Finding the biaxial strain in the (110) plane at which CsCl (CsCl type) attains a chosen minimum direct gap

I sought the biaxial strain in the (110) plane at which the minimum direct gap of CsCl (CsCl type) reaches 5.11 eV within 0.01 eV, using PBE calculations in SIESTA 5.4.2. Calculations can be carried out only at the following settings: -0.75, 0, +0.75 and +1.5 %.

The first run, at +0.75 %, gave 5.17 eV.

The result is too high, but one point cannot show the direction of change, so I added a run at +1.5 %. This gave 5.11 eV.

With this value inside the tolerance, I stopped the search after two runs in total.